For Mo (bcc) I look for the share of Mo replaced by W that brings the mean nearest-neighbour distance to 2.7567 Å, give or take 0.0010 Å, using PBE in VASP 6.6.1. Runs are possible at 0, 25, 50, 75 and 100 % only, so I have to work with those points.

I start at 25 %, which gives 2.7437 Å. Too low, and the direction is unknown after one run. Second run at 50 %: 2.7478 Å. The value moved toward the target without reaching it, so I continue to 75 % and get 2.7532 Å. The linear estimate from the last two runs is about 91 %. Nearest setting available: 100 %. Result: 2.7588 Å. I end the search without a match. 2.7567 Å lies between the results for 75 % and 100 %, which are neighbours, yet both miss by more than the tolerance. 100 % comes nearest with 2.7588 Å. Interpolating linearly between them, I would expect 2.7567 Å at about 91 %.